Of 11 crystals of space group P-43m, the one whose transverse speed of sound equals 2.736 km/s to within 0.070 km/s is to be identified. Calculations are done singly, with PET-OMat-S using UPET.

The mean nearest-neighbour distance of each candidate is known from earlier calculations and is listed below.

| candidate | mean nearest-neighbour distance (Å) |
|---|---|
| Ge3As4 | 2.512 |
| GaIn3Sb4 | 2.781 |
| Si3As4 | 2.426 |
| Hg4TeSe3 | 2.746 |
| B4P3N | 1.801 |
| MgBe3Te4 | 2.529 |
| Sn3As4 | 2.688 |
| ZrTi3Co4Sb4 | 2.564 |
| Mn3ZnTe4 | 2.719 |
| NaLi7Se4 | 2.623 |
| MnCd3Te4 | 2.787 |

Previous results for crystals of space group P-43m point to an opposing tendency, namely that a larger mean nearest-neighbour distance mostly accompanies a lower transverse speed of sound. This informs the choice.

First, ZrTi3Co4Sb4 was calculated, giving 3.140 km/s.

The value lies above the target. The next calculation was for Sn3As4, which has a larger mean nearest-neighbour distance (2.688 Å), and the result was 2.291 km/s.

A linear estimate from the last two results placed the target at a mean nearest-neighbour distance of about 2.623 Å. The nearest candidate left was NaLi7Se4 (2.623 Å), which gave 2.775 km/s.

This identifies the crystal in question, and no further candidates were examined.